This record asks which of 13 crystals that contain copper has a Young's modulus of 132.0 GPa, to within 5.0 GPa. The Young's modulus is calculated for one candidate at a time with r2SCAN in the unnamed plane-wave code.

Values of volume per atom from earlier calculations are listed for every candidate below.

| candidate | structure | volume per atom (Å³) |
|---|---|---|
| Al2NiCu | P4/mmm | 12.3 |
| In2CuAsSe2 | I-4m2 | 25.9 |
| GaCuO2 | R-3m | 10.9 |
| CuScO2 | R-3m | 12.7 |
| InCuSe2 | I-42d | 24.6 |
| Al3Cu | Cu3Au type | 14.7 |
| In2Cu2TeSeS2 | P1 | 24.2 |
| Ga4Cu2P2SeS3 | C2 | 19.7 |
| LiCuS | P-42m | 14.3 |
| ScAlCu2O4 | P-3m1 | 11.3 |
| InCuAg2 | I-4m2 | 16.9 |
| Ba2NaCu2AgO4 | P-1 | 18.0 |
| ScInCu2O4 | P-3m1 | 13.2 |

For crystals that contain copper, earlier results link a larger volume per atom to a lower Young's modulus in most cases, so candidates were chosen with this in mind.

Starting with In2Cu2TeSeS2, the calculated Young's modulus is 62.3 GPa. To bring the value up, a candidate with a smaller volume per atom is needed. InCuAg2, whose volume per atom is 16.9 Å³, gives 62.3 GPa. As the result falls short of the target, the next candidate has a smaller volume per atom. GaCuO2 (10.9 Å³) yields 177.2 GPa. Draw a straight line through the last two results. It reaches the target near a volume per atom of 13.3 Å³. The closest remaining candidate is ScInCu2O4 (13.2 Å³), and it gives 120.6 GPa. On a linear estimate the target corresponds to a volume per atom of about 12.7 Å³. Among those left, CuScO2 lies closest with 12.7 Å³. Its result is 133.4 GPa. Target reached: CuScO2 gives 133.4 GPa, after five runs in total.